### The pressure at which TiFe (CsCl type) reaches a given product of resistivity and mean free path

The runs below search for the pressure that gives TiFe (CsCl type) a product of resistivity and mean free path of 18.3 ×10⁻¹⁶ Ω m², allowing 0.1 ×10⁻¹⁶ Ω m² either way. They were done with PW91 in VASP. Calculations exist at 0, 2, 4 and 8 GPa. Settings in between were not run.

The search starts at 0 GPa, where the result is 19.8 ×10⁻¹⁶ Ω m².

The first run used a setting at one end of the available range, and its value came out too high. Only settings on one side of it remain, so the next run uses 4 GPa. It gives 19.0 ×10⁻¹⁶ Ω m².

A linear estimate from the last two runs gives about 7.5 GPa. The next run is therefore at 8 GPa, the nearest available setting, and the result is 18.2 ×10⁻¹⁶ Ω m².

The result is within the tolerance, so the search stops here.